This section looks for the biaxial strain in its plane that gives MoS2 (single layer) an ionisation energy of 5.870 eV, allowing a tolerance of 0.010 eV. The calculations were carried out with PBE in SIESTA 5.4.2. Because the available runs cover just 0, +1.5, +3 and +4.5 %, the question can only be answered to the resolution of these settings.

A first run was made at 0 %, and the result is 5.968 eV. The first run used the setting at one end of the available range, and the value it gave was too high. This meant that only the settings on one side of it were left to try, so the next run used +3 %, which gave 5.775 eV.

The last two runs, joined by a straight line, point to about +1.5 %. At +1.5 %, the closest setting to that, the value is 5.864 eV. Since this is within the tolerance, the search stopped at this point, having taken three runs.